## Which of the crystals that contain lead reaches the wanted formation energy

The search covers 11 crystals that contain lead and looks for a formation energy of −1.1306 eV/atom, allowing 0.0800 eV/atom. Candidates are calculated singly with MACE-MPA-0, using MACE. The table below lists the mean nearest-neighbour distance of each candidate, as known from earlier calculations.

```
candidate,structure,mean nearest-neighbour distance (Å)
ZrTi2Pb3O9,Cmm2,2.022
NaPb2IO6,Fm-3m,2.139
TaRuPb2O6,Pmm2,2.089
Fe2SnPb,P-6m2,2.693
SnPb4S5,C2/m,2.965
SnPb2SeS2,P3m1,2.984
TaRuPb2O6,P4/mmm,2.145
Pb6SeS5,P2/m,3.013
BaSr2Hf4PbO12,I4/mmm,2.240
Sr2TiPbO6,Fm-3m,2.169
CuPb2O3,Immm,2.187
```

Earlier results for crystals that contain lead indicate that a larger mean nearest-neighbour distance mostly goes with a higher formation energy, and the workflow uses this to choose among the candidates. The first candidate is CuPb2O3, whose formation energy comes out as −0.9440 eV/atom. Since the result lies above the target, a crystal with a smaller mean nearest-neighbour distance is taken next: NaPb2IO6, at 2.139 Å, which gives −1.0819 eV/atom. With this value the crystal meets the requirement, and no further candidates need to be calculated.